For CsPbBr3 (cubic perovskite), we want an energy above the undeformed crystal of 4.4 meV/atom (within 0.5 meV/atom) and ask which biaxial strain in the plane normal to [001] gives it. Calculations with PBEsol in the unnamed code were used to find out. Our choice was restricted to the settings we could actually run, which were +0.6, +1.8, +2.4 and +3 %.

We started at +2.4 % and got 7.5 meV/atom.

Since the energy rises as the crystal is deformed further and our value was too high, it made sense to try +0.6 % next. That run gave 0.5 meV/atom.

The target falls between what we got at +0.6 % and at +2.4 %. We therefore ran +1.8 %, between the two, and got 4.3 meV/atom.

This meets the target of 4.4 meV/atom within the tolerance, which ends the search.